## The biaxial strain in the (0001) plane at which SiC (P6_3mc) reaches a target density

For SiC (P6_3mc), we search for the biaxial strain in the (0001) plane at which the density equals 3.034 g/cm³ within 0.010 g/cm³. All runs use PBEsol in GPAW 26.7.0. The set of possible settings consists of 0, +1.5, +3 and +4.5 % and nothing in between.

We start at 0 % and obtain 3.204 g/cm³. We know that stretching a crystal usually lowers its density. With the current value too high, this points to +3 %, which yields 3.039 g/cm³. With this run the target 3.034 g/cm³ is met within the tolerance. The search is complete after two runs.